Identifying a crystal with a prescribed density among crystals that contain molybdenum

Calculations with r2SCAN in the unnamed plane-wave code are used to find, among 12 crystals that contain molybdenum, a crystal with a density of 9.1 g/cm³, within 0.3 g/cm³. The candidates are treated one at a time. The mean atomic mass of each candidate is already known and is listed in the following table.

\begin{tabular}{lr}
\hline
candidate & mean atomic mass (u) \\
\hline
Ti3MoSi2 (P-3m1) & 49 \\
TiTaMo2Si4 (Pmm2) & 67 \\
Ti3Cu2Mo (P-3m1) & 61 \\
Nb2Mo (I4/mmm) & 94 \\
ZrMoN2 (P-6m2) & 54 \\
W7MoN8 (Imm2) & 93 \\
TaMo (CsCl type) & 138 \\
ReMoB2 (P2/c) & 76 \\
TaMoSi2Ge2 (Amm2) & 80 \\
Hf2Mo (I4/mmm) & 151 \\
HfWMoN3 (Imm2) & 83 \\
NbMoN2 (P-6m2) & 54 \\
\hline
\end{tabular}

In selecting candidates, use is made of the observation, based on earlier results for crystals that contain molybdenum, that a higher mean atomic mass is mostly associated with a higher density.

Starting with Hf2Mo, the calculated density is 12.7 g/cm³. This value is too high, so a crystal with a lower mean atomic mass is considered next: Nb2Mo, whose mean atomic mass is 94 u. It gives 9.1 g/cm³. The deviation from the target lies within the tolerance. This crystal is accordingly the one sought, found after two runs.